The aim is to find which of 9 crystals that contain cadmium has a minimum direct gap of 2.581 eV, within 0.080 eV. The minimum direct gap is calculated with PW91 in SIESTA, one candidate at a time. The geometries of the crystals come from an earlier relaxation with PBE.

The mean atomic mass is already known for each candidate and is listed in the following table.

```
candidate           mean atomic mass (u)
Zn5CdS6 (Cm)                        52.6
Zn2Cd2HgS5 (Cm)                     71.6
Ga2CdS4 (I-4)                       54.3
Sc2CdSi2O8 (P-3c1)                  29.7
AlInCdO4 (R3m)                      45.5
In2Cd3GeO8 (Cm)                     54.8
CdTe (wurtzite)                    120.0
CdPbS2 (R3m)                        95.9
CdHgC2O6 (R-3)                      43.3
```

Among crystals that contain cadmium, a higher mean atomic mass has mostly gone together with a smaller minimum direct gap in earlier results, and the search uses this as a guide.

The first candidate is Ga2CdS4, and its minimum direct gap comes out as 2.154 eV.

The result lies below the target, so the next choice is CdHgC2O6, with a lower mean atomic mass of 43.3 u. This gives 2.560 eV.

Its result matches the target of 2.581 eV within the tolerance, so the search stops after two runs with this crystal.